Using r2SCAN in VASP, I search for the biaxial strain in the (001) plane at which the volume per atom of Ga2Pt (antifluorite) equals 17.48 Å³, within 0.01 Å³. For this question, I am limited to -0.8, 0, +0.8 and +1.6 %.

I start with a run at 0 % and obtain 17.42 Å³. My result is too low at this point. Since stretching a crystal usually gives it more volume, the next setting should be +1.6 %. It gives 17.54 Å³. A linear estimate based on the last two runs gives about +0.80 %. Since +0.8 % is the nearest setting available, I run it and find 17.48 Å³. With this I have reached 17.48 Å³ within the tolerance, after three runs in all.